Task: find the pressure at which the mean nearest-neighbour distance of V2O3 (R-3m) reached 1.753 Å, within 0.001 Å. Calculations were run with PBEsol in GPAW. Only the settings 0, 2, 4 and 8 GPa were available for runs.

A first calculation at 0 GPa gave 1.763 Å. The value so far was too high. Since pressure usually brings the atoms closer together, the next run used 4 GPa, on the side this pointed to, and gave 1.754 Å. At 4 GPa the value was 1.754 Å, close enough to 1.753 Å. The search ended after two runs.